## Screening of crystals that contain carbon for a target Fermi velocity

The question addressed was which of 12 crystals that contain carbon attains a Fermi velocity of 5.3 ×10⁵ m/s, within 0.2 ×10⁵ m/s. The Fermi velocity was calculated successively for single candidates, using AM05 with Quantum ESPRESSO. Prior to these calculations, the structures were relaxed with PBEsol.

The mean atomic mass was available for every candidate in advance and is tabulated below.

| candidate | structure | mean atomic mass (u) |
|---|---|---|
| TaMoCN | R3m | 75.73 |
| TiVCN | P3m1 | 31.21 |
| VFeC | P3m1 | 39.60 |
| ZrVC2 | P4/mmm | 41.55 |
| TiVC2 | P4/mmm | 30.71 |
| HfTiCN | P4/mmm | 63.09 |
| Hf2CN | P4/mmm | 95.75 |
| TaVC2 | P4/mmm | 63.98 |
| NbVC2 | P4/mmm | 41.97 |
| TiRuCN | P3m1 | 43.74 |
| TiVCN | P4/mmm | 31.21 |
| TaNbCN | R3m | 74.97 |

The selection is guided by earlier results for crystals that contain carbon, in which a higher mean atomic mass mostly went with a higher Fermi velocity.

TiRuCN was calculated first, yielding a Fermi velocity of 3.0 ×10⁵ m/s.

Since the last result was too low, a candidate with a higher mean atomic mass was taken. For TaVC2 (63.98 u), 5.3 ×10⁵ m/s was obtained.

This crystal is therefore the one that was sought, and the search is ended.